### Identifying a crystal with a prescribed band gap among crystals of space group Amm2 that contain oxygen

We searched among 10 crystals of space group Amm2 that contain oxygen for one with a band gap of 2.654 eV, within 0.100 eV, calculating the band gap with r2SCAN in the unnamed code for one candidate at a time. For each candidate, the formation energy obtained in earlier calculations is given in the table below.

```
candidate  formation energy (eV/atom)
KTaO3                           -2.93
KScZr2O6                        -3.31
BaSrZr2O6                       -3.57
KScHf2O6                        -3.36
CsLaZr2O6                       -3.43
WSnO5                           -1.94
Sr2Ni2S5O                       -1.12
KScTi2O6                        -3.17
Gd3YCu2O8                       -2.90
MgZn7O8                         -1.78
```

Since earlier results for crystals of space group Amm2 that contain oxygen show that a smaller band gap is mostly found where the formation energy is higher, the search was directed accordingly. The search started with CsLaZr2O6, whose band gap comes out as 3.535 eV. As the value lies above the target, the search continued with KTaO3, which has a higher formation energy of -2.93 eV/atom and gives 2.649 eV. This crystal is therefore the one sought, and the search ended after two runs.